# A wanted density for Al2Ga2InSb5 (Imm2) by adjusting the biaxial strain in the (100) plane

The aim is the biaxial strain in the (100) plane at which Al2Ga2InSb5 (Imm2) has a density of 5.141 g/cm³, to within 0.010 g/cm³. Calculations use PBEsol in VASP 6.6.1. The available settings are -2, -1, 0, +1 and +2 %. No other setting can be run.

The search begins at 0 %, with a result of 5.070 g/cm³. It is known that stretching a crystal usually lowers its density. Because the current value is too low, the next run used -1 % and obtained 5.139 g/cm³. Since the result is within the tolerance, the search ends.